The share of K replaced by Cs at which KLaS2 (R-3m) has a mean nearest-neighbour distance of 2.9666 Å (tolerance 0.0020 Å) is determined from a series of PBEsol calculations with VASP 6.6.1. Calculations are available only at 0, 33.3, 66.7 and 100 %.

At 66.7 %, the calculation yields 3.0113 Å.

This is too high. The direction of the dependence is not yet known, so a second run is made at 0 %. It gives 2.9661 Å.

This meets the target within the tolerance. No further runs were made.